Share of Ti replaced by Zr required for a target mean nearest-neighbour distance in Ti3VC2N2 (R-3m)

For Ti3VC2N2 (R-3m), the share of Ti replaced by Zr that gives a mean nearest-neighbour distance of 2.135 Å within 0.007 Å is determined with MACE-MPA-0, using MACE 0.3.16. Calculations can be carried out at 0, 33.3, 50, 83.3 and 100 % and at no other settings.

A value of 2.210 Å results from the initial run at 83.3 %. This is too high, and one run does not show which way to go, so a second run is made at 50 %. It gives 2.170 Å. The last two runs, joined by a straight line, point to about 21 %. The nearest setting that can be used is 33.3 %, where 2.136 Å is found. The target of 2.135 Å is thereby met within the tolerance. No further runs are needed.